A target band gap among crystals that contain selenium

We have 8 crystals that contain selenium and want the one whose band gap is 0.863 eV, give or take 0.020 eV. Using r2SCAN+D4 in VASP 6.6.1, we compute the band gap candidate by candidate. Before these calculations, the crystal structures were relaxed with a different method, PBE+D3(BJ).

Here are the candidates with their known mean atomic mass:

```
candidate             mean atomic mass (u)
Ga3In9Te5Se6S (P31m)                  99.4
Al3GaIn4Se4S4 (Pm)                    65.9
MgIn2Se4 (R-3m)                       81.4
Bi5SbSe6 (P3m1)                      136.7
Ga2In2Se3S (P3m1)                     79.8
Bi2Se3 (R-3m)                        131.0
Ga2TeSe (R3m)                         86.5
HgSe (P3_221)                        139.8
```

Among crystals that contain selenium, a higher mean atomic mass mostly goes with a smaller band gap, according to earlier results. That helps us pick the next candidate.

1. Starting with Al3GaIn4Se4S4, we get 1.485 eV.
2. Too high, so we move to a higher mean atomic mass and try Ga3In9Te5Se6S (99.4 u), which gives 0.298 eV.
3. A linear estimate from the last two results points to a mean atomic mass of roughly 83.5 u. The closest remaining candidate is MgIn2Se4, at 81.4 u, which gives 0.871 eV.

That matches 0.863 eV within the tolerance, so this crystal is our answer.